At which share of Al replaced by Ga does the lattice parameter c of AlCdBiTe (R3m) reach 7.973 Å, within 0.001 Å? r2SCAN calculations in the unnamed plane-wave code answer this. The accessible settings are limited to 0, 33.3, 66.7 and 100 %.

Run one, at 66.7 %: 7.969 Å. One run cannot show the direction for a value below the target. A run at 100 % is added and gives 7.973 Å. That result meets the target of 7.973 Å within the tolerance. The search stops after two runs.